Our target is a maximum atomic spin moment of 3.31 μB for Ca2HfMnBi4 (P-4m2), with a tolerance of 0.01 μB. The setting we vary is the biaxial strain in the (001) plane, and each run uses PBEsol in GPAW 26.7.0. The available settings are -0.75, 0, +0.75 and +1.5 %. Calculations at any other setting cannot be requested.

A first run at 0 % yields 3.28 μB. Since the result is too low and a single point says nothing about the direction, we add a run at -0.75 %, which gives 3.25 μB. Fitting a straight line to the last two runs places the target at about +0.75 %. We take +0.75 %, the nearest available setting, which yields 3.31 μB. That is close enough to 3.31 μB to fall within the tolerance, and the search stops after three runs.